**Crystals of space group I4mm and the search for a wanted effective electron mass**

The task is to find, among 13 crystals of space group I4mm, a crystal with an effective electron mass of 0.451 mₑ within 0.020 mₑ. We use PBE in Quantum ESPRESSO 7.5 and treat the candidates one by one.

The table below lists the band gap for every candidate, taken from earlier calculations.

```
candidate	band gap (eV)
ScBiSO2	1.7
Sr2CaHf2O7	3.7
SrYGaO4	3.8
BaSr3Cl4F4	5.8
YScAlN3	0.5
YScGaN3	0.6
Pb5Te2SeS2	0.7
CaYGaO4	3.8
SrLi2TaNbO7	1.6
ScBiSeO2	1.2
Sc4Al2GaN7	0.3
YScInN3	0.7
ZrHfPb2O6	2.3
```

Within crystals of space group I4mm, a crystal with a larger band gap mostly also has a larger effective electron mass, according to earlier results. The choice of the next candidate rests on this.

A first calculation, for YScInN3, returns 0.308 mₑ. The value lies below the target. We therefore choose ScBiSeO2, with a larger band gap of 1.2 eV, and obtain 0.328 mₑ. Too low a value calls for a larger band gap. With 1.7 eV, ScBiSO2 fits, and its calculation yields 0.497 mₑ. The last two results, joined by a straight line, point to a band gap of about 1.6 eV. Of the candidates left, SrLi2TaNbO7 (1.6 eV) comes closest, and its calculation returns 0.448 mₑ. Here the result agrees with the target of 0.451 mₑ, which identifies this crystal as the one sought.